We want the pressure at which the minimum direct gap of Al7GaN8 (Cm) reaches 4.063 eV, within 0.020 eV, and we find it with PBEsol calculations in CP2K 2026.2. Here the calculations cover 0, 2.5, 5 and 7.5 GPa and no other settings.

The first run, at 0 GPa, gives 3.904 eV. Starting at an end of the range, we get a value that is too low. That leaves one direction to search in. 2.5 GPa comes next and gives 4.004 eV.

The linear estimate from the last two runs puts the target at about 4.0 GPa. So we go to 5 GPa, the nearest setting we have, which gives 4.100 eV. No setting does the job. The neighbours 2.5 GPa and 5 GPa bracket 4.063 eV, but both miss the tolerance. Of the two, 5 GPa gets nearest, with 4.100 eV. Interpolating linearly between them, we would hit 4.063 eV at about 4.0 GPa.